We have 12 crystals that contain scandium and want the one with a mean nearest-neighbour distance of 2.457 Å, allowing 0.020 Å. The mean nearest-neighbour distance is calculated with MACE-MPA-0 in MACE for one candidate at a time. The following table gives the known mean atomic mass for each candidate.

```
candidate   structure  mean atomic mass (u)
Sc2MnS4Cl2     I4/mmm                 38.22
LaSc2AlO6          R3                 35.18
ScGaCdC2        P-4m2                 50.22
ScCo5          P6/mmm                 56.60
ScBAs2             Cm                 51.40
YScAl2O6         P3m1                 28.38
ScGaN2          Fd-3m                 35.67
Y2Sc3N5        I4/mmm                 38.27
ScAlO3             Cc                 23.99
Sc3Al2N5         Immm                 25.89
Y3ScO           Pm-3m                 65.53
ScAl3N4          C2/m                 22.74
```

To choose the next candidate, we use a trend seen in earlier results for crystals that contain scandium: those with a higher mean atomic mass mostly have a larger mean nearest-neighbour distance. Our first run is for Y2Sc3N5, which gives 2.263 Å. The result is below the target. We therefore pick a crystal with a higher mean atomic mass, ScGaCdC2 (50.22 u), and get 2.333 Å. Since we are below the target, we move to a higher mean atomic mass and try ScCo5, with a mean atomic mass of 56.60 u. This gives 2.459 Å. We are within the tolerance now, so the search stops here with this crystal after three runs.